The question was which of 12 crystals of space group P4/nmm had an elastic constant C44 of 91.9 GPa, within 4.0 GPa. The elastic constant C44 was calculated for one candidate at a time with PET-OMAD-S in UPET 0.3.1. The mean nearest-neighbour distance of each candidate was already known from earlier calculations and is listed below.

```
candidate	mean nearest-neighbour distance (Å)
HfSnSe	2.7772
KCdSb	3.1401
VWN	2.1043
NaAgTe	2.9808
NaMgBi	3.0530
TaMoN	2.1771
NaCdSb	3.0189
BaCuSF	2.4929
PbClF	2.7036
KZnSb	2.9898
SrBrF	2.7244
TiCu	2.5648
```

Earlier results for crystals of space group P4/nmm showed that those with a larger mean nearest-neighbour distance mostly had a lower elastic constant C44, and this guided the choice of candidates.

1. The search began with SrBrF, which gave 26.3 GPa.
2. Since the result was too low, the next candidate was chosen with a smaller mean nearest-neighbour distance. This was VWN (2.1043 Å), which gave 115.4 GPa.
3. A linear estimate from the last two results put the target near a mean nearest-neighbour distance of 2.2679 Å. The closest remaining candidate was TaMoN (2.1771 Å), which gave 143.1 GPa.
4. The calculation for TaMoN did not follow the rule of thumb and led away from the target, so the mean nearest-neighbour distance was not the only factor. Further candidates were then tried. As the result lay above the target, TiCu was taken next for its larger mean nearest-neighbour distance of 2.5648 Å, and it gave 94.0 GPa.

With 94.0 GPa, TiCu met the target, and the search ended after four runs.